This section determines, by calculation with PET-MAD-S 1.6 in UPET, the strain along [010] under uniaxial stress that gives TiPt3Si3Ge (Pm) a uniaxial stress of 1.58 GPa to within 0.20 GPa. At settings other than -2, -1, +1 and +2 %, no runs could be done.

The calculation at -2 % serves as a starting point and gives -1.53 GPa. It is known that more stretching needs more tensile stress. With the current value too low, the search therefore moves to -1 %, where the result is -0.74 GPa. By a linear estimate based on the last two runs, the target lies at about +1.9 %. The next run is therefore at +2 %, with the result 1.69 GPa. The deviation from the target is now within the tolerance, and the search is concluded.